The maximum zone-centre phonon frequency without LO shift of crystals of space group R3m and the search for a target value

The aim is to find which of 17 crystals of space group R3m has a maximum zone-centre phonon frequency without LO shift of 362.4 cm⁻¹, within 20.0 cm⁻¹. The maximum zone-centre phonon frequency without LO shift is calculated for one candidate at a time with SevenNet-0 in SevenNet 0.13.0.

The bulk modulus of each candidate is known from earlier calculations and is listed in the table below.

```
candidate    bulk modulus (GPa)
CaZrO2F2                  124.1
CdPbTeSe                   44.3
Al2Ga5Sb4P3                46.7
Al3InSb2P2                 53.1
Na2Li2SeS                  28.0
Si4GeSn2                   59.3
Zn3AlGaO6                 157.6
GaIn4AsP4                  53.3
GaAlSb2                    45.2
GaAlP2                     77.6
Li2Cd2PN                   63.5
Li2V3MnO8                 105.5
Ga2Cd3O6                  117.1
Al4Sb3As                   52.4
ZrHfGe2O6                  95.4
Si3Sn                      62.3
Cu3AgPt                   142.1
```

The next candidate was chosen using a trend from earlier results for crystals of space group R3m: a higher bulk modulus mostly goes with a higher maximum zone-centre phonon frequency without LO shift.

Zn3AlGaO6 is calculated first, with a result of 662.4 cm⁻¹. The result is above the target, so we choose a crystal with a lower bulk modulus, namely ZrHfGe2O6 (95.4 GPa). It gives 738.6 cm⁻¹. Against the rule of thumb, ZrHfGe2O6 gives a result further from the target. The bulk modulus alone therefore does not decide the outcome, and the search goes on. Since the value is too high, the next candidate is Na2Li2SeS, with a lower bulk modulus of 28.0 GPa. Its result is 274.8 cm⁻¹. A straight line through the last two results puts the target at a bulk modulus of about 40.7 GPa. Of the remaining candidates, CdPbTeSe comes nearest (44.3 GPa), and it gives 131.4 cm⁻¹. CdPbTeSe moves the result away from the target instead of closer, so other factors besides the bulk modulus matter. The search goes on. Since the value is too low, the next candidate is GaAlP2, with a higher bulk modulus of 77.6 GPa. Its result is 374.3 cm⁻¹. This is within the tolerance, and the search ended after five runs with this crystal.